# A screen of films that contain germanium for a chosen work function

We want to find which of 9 films that contain germanium has a work function of 4.476 eV, within 0.020 eV. We calculate the work function for one candidate at a time with PBEsol in VASP. The table below lists the mean nearest-neighbour distance for each candidate, taken from earlier calculations.

```
candidate        crystal structure    film  mean nearest-neighbour distance (Å)
Ba2Si3Ge(010)                 Imm2   9.4 Å                                 2.66
ZrTiSi2Ge2(100)                 C2   4.4 Å                                 2.49
NiPdSiGe(100)               Pmn2_1   5.2 Å                                 2.31
NiRuGe2(001)                P2_1/m  12.6 Å                                 2.37
Pd2SiGe(100)                Pmn2_1   7.0 Å                                 2.41
W3Si4Ge2(001)                 C2/m  13.5 Å                                 2.56
Ni2SiGe(010)                Pmc2_1  16.9 Å                                 2.28
Pd5PtGe3(010)                 Amm2  17.3 Å                                 2.49
TiGeSb(100)                 P4/nmm   9.2 Å                                 2.70
```

Earlier results show a trend for films that contain germanium. When their mean nearest-neighbour distance is larger, their work function is mostly smaller, so I let this guide the choice.

The search opens with Ba2Si3Ge(010), which gives 2.870 eV.

With the result below the target, we turn to a smaller mean nearest-neighbour distance. The candidate Ni2SiGe(010) has a mean nearest-neighbour distance of 2.28 Å and gives 4.470 eV.

This matches 4.476 eV within the tolerance, so the search ends here after two runs.